## Which biaxial strain in the (0001) plane gives SiGe (P-3m1) the wanted density

I looked for the biaxial strain in the (0001) plane at which the density of SiGe (P-3m1) comes to 3.508 g/cm³, within 0.010 g/cm³, using PBE in GPAW 26.7.0. Settings other than 0, +1.5, +3 and +4.5 % cannot be run.

I started at 0 %, which gives 3.789 g/cm³. The value so far is too high. Since stretching a crystal usually lowers its density, the next run was +3 %, which gave 3.600 g/cm³.

The linear estimate from the last two runs is about +4.5 %. The closest setting available is +4.5 %, giving 3.508 g/cm³. This meets the target of 3.508 g/cm³ within the tolerance, and the search stops after three runs.

Here are the runs, in the order in which they were made:

| strain (%) | density (g/cm³) |
|---|---|
| 0 | 3.789 |
| 3 | 3.600 |
| 4.5 | 3.508 |